Which biaxial strain in the (010) plane gives Cu8SbAs3 (Amm2) an in-plane stress of 0.95 GPa within 0.20 GPa? Calculations with r2SCAN in VASP answer this. The accessible settings are limited to -1, -0.5, +0.5 and +1 %.

The first run, at -1 %, gives -2.02 GPa. The search moves to +0.5 %, because the value is too low and more stretching needs more tensile stress. The result there is 0.85 GPa. The tolerance is met, and the search concludes.